# A target density among crystals that contain tin

The aim is to find, among 10 crystals that contain tin, one with a density of 7.3 g/cm³, within 0.4 g/cm³. Candidates are calculated one by one with PBE in VASP.

The table lists the known mean atomic mass for each candidate.

```
candidate           mean atomic mass (u)
Ca9GeSn2O3 (P-3m1)                 47.92
VSn3TeS7 (R3m)                     63.26
HfSi2SnO8 (C2)                     40.11
MgCd2SnO4 (Amm2)                   53.98
Pt5SnPb (P4/mmm)                  185.90
Ge2SnS3 (Cm)                       60.02
CoAuPtSn (F-43m)                  142.42
Co2SiSn (Imm2)                     66.17
ZnSn2Se3 (I4/mmm)                  89.95
Sn15C (Amm2)                      112.04
```

In earlier results for crystals that contain tin, mean atomic mass and density mostly rise together. A candidate with a higher mean atomic mass is therefore expected to have a higher density.

1. The first candidate is CoAuPtSn, with a density of 14.1 g/cm³.
2. The result exceeds the target, so a crystal with a lower mean atomic mass follows. Co2SiSn, with 66.17 u, gives 7.4 g/cm³.

A match. Search finished after two runs.